**Finding the pressure that gives In2Co (Fddd) its desired lattice parameter b**

Calculations with HSE06, performed in the unnamed plane-wave code, are used to locate the pressure at which In2Co (Fddd) has a lattice parameter b of 9.240 Å, within 0.010 Å. Calculations are available only at the following settings: 0, 2.5, 5, 7.5 and 10 GPa.

At 0 GPa, the starting point, the calculation returns 9.518 Å. It is well established that pressure usually shortens the lattice parameters. As the current result was too high, the setting 2.5 GPa was the sensible next choice, and it returned 9.424 Å. A straight line through the last two runs reaches the target at about 7.4 GPa. The nearest available setting is 7.5 GPa, which gives 9.269 Å. Direction correct, distance too short: the next run goes on to 10 GPa and gives 9.204 Å. The search ended without a match. The target of 9.240 Å falls between the results for the adjacent settings 7.5 GPa and 10 GPa, but both miss it by more than the tolerance allows. The nearest result came from 7.5 GPa, with 9.269 Å. Interpolating linearly between the two suggests the target would be reached at about 8.6 GPa.

The runs described above are gathered here in a single table, arranged in the order of their execution.

| pressure (GPa) | b (Å) |
|---|---|
| 0 | 9.518 |
| 2.5 | 9.424 |
| 7.5 | 9.269 |
| 10 | 9.204 |